The aim here is to find the pressure for which NbBi2O6 (Pbca) has a density of states near the Fermi level of 0.366 states/eV per atom, to within 0.004 states/eV per atom. Calculations were carried out with the unnamed plane-wave code at the r2SCAN+D3(BJ)-ATM+SOC level. The structures employed here were taken from earlier relaxations performed with r2SCAN. Runs are available at 0, 5, 10 and 20 GPa and at no other settings.

The initial setting of 0 GPa results in 0.421 states/eV per atom. Since the first run was made at an extreme setting and the value obtained was too high, the remaining settings all lie on one side. Of these, 5 GPa is the next, and it gives 0.378 states/eV per atom.

The last step went in the right direction but not far enough, so the next run was made further on, at 20 GPa. It gives 0.331 states/eV per atom. From the last two runs, a linear estimate puts the target at approximately 8.8 GPa. At 10 GPa, the closest available setting, the value is 0.365 states/eV per atom. With the target of 0.366 states/eV per atom now matched within the tolerance, the search ends after four runs.